The question here concerns SiGe (P3m1): for what pressure is its lattice parameter c equal to 9.491 Å, within 0.006 Å? I address it with PET-OMAD-S, as implemented in UPET 0.3.1. The available data are limited to the settings 0, 1, 2 and 3 GPa.

The run at 0 GPa, with which I began, gives 9.605 Å. It is known that pressure usually shortens the lattice parameters. With the current value too high, this points me towards 2 GPa, where the result is 9.524 Å. A linear estimate from the last two results places the target near 2.8 GPa. I therefore ran at 3 GPa, the closest setting available, which gives 9.487 Å. That is close enough to 9.491 Å, and the search is complete.

All of the runs discussed so far appear in the table that follows, in the order in which I performed them.

\begin{tabular}{lr}
\hline
pressure (GPa) & c (Å) \\
\hline
0 & 9.605 \\
2 & 9.524 \\
3 & 9.487 \\
\hline
\end{tabular}